## Finding the biaxial strain in its plane that gives Ge2CO2 (single layer) a prescribed minimum direct gap

At what biaxial strain in its plane does the minimum direct gap of Ge2CO2 (single layer) come to 1.657 eV? A result within 0.020 eV is accepted, and each run is made with PBE+D3(BJ) in Quantum ESPRESSO 7.5. Calculations can be carried out at the following settings only: -3, -1.5, 0, +1.5 and +3 %.

The search is begun at 0 %, where 1.744 eV is found. The value exceeds the target, but one run does not show which way to go. A further run at −3 % is made, and 1.880 eV is obtained.

The linear estimate from the last two runs is about +1.9 %. Since +1.5 % is the nearest available setting, it is chosen, and it gives 1.656 eV. The required value, 1.657 eV, is reproduced within the tolerance, and the search is concluded.